I looked for a crystal among 12 crystals of space group I4/mmm with a mean nearest-neighbour distance of 2.597 Å, within 0.020 Å, calculating the mean nearest-neighbour distance for one candidate at a time with PBEsol in VASP. The mean atomic mass of each candidate is already known and is listed in the following table.

```
candidate   mean atomic mass (u)
Al3Cu4                        48
ZrCo2Si2                      53
Sc2Al2As3N                    48
Ca4As2O                       47
CaGe4S5                       49
LaAu2Ge2                     136
Sr3Ru2O7                      48
HfAlPd2                      105
Sr2HfSe4                      96
Al3In                         49
Nb2Cu3                        75
Y2CuS4                        53
```

For crystals of space group I4/mmm, earlier calculations show that the mean nearest-neighbour distance mostly rises with the mean atomic mass: a higher mean atomic mass usually comes with a larger mean nearest-neighbour distance. This guided my choice.

1. For the first candidate, Y2CuS4, the calculation gives 2.444 Å.
2. Because this is too low, I picked Nb2Cu3 next, with a higher mean atomic mass (75 u). The calculation yields 2.598 Å.

With this result, the crystal meets the target value 2.597 Å, and no further candidates were needed.